Search over strain along [0001] under uniaxial stress for a target mean nearest-neighbour distance in CoNi4Si10 (R-3m)

For CoNi4Si10 (R-3m), the goal is a mean nearest-neighbour distance of 2.2895 Å within 0.0010 Å, and the strain along [0001] under uniaxial stress that gives it is sought through LDA calculations in SIESTA. Only the settings -1.5, -0.75, 0, +0.75 and +1.5 % were available for the runs.

The first run, at 0 %, gives 2.2929 Å. It is known that stretching a crystal usually moves its atoms apart. With the current value too high, this points to -1.5 %, and the result there is 2.2802 Å.

Linear estimation from the last two runs gives about -0.40 %. At -0.75 %, the closest setting available, the result is 2.2877 Å. Since the target of 2.2895 Å falls between the results for -0.75 % and 0 %, and no setting lies between these two, no run can meet the tolerance. Setting -0.75 % gives the closest value, 2.2877 Å. Interpolating linearly, the target would be reached at about -0.49 %.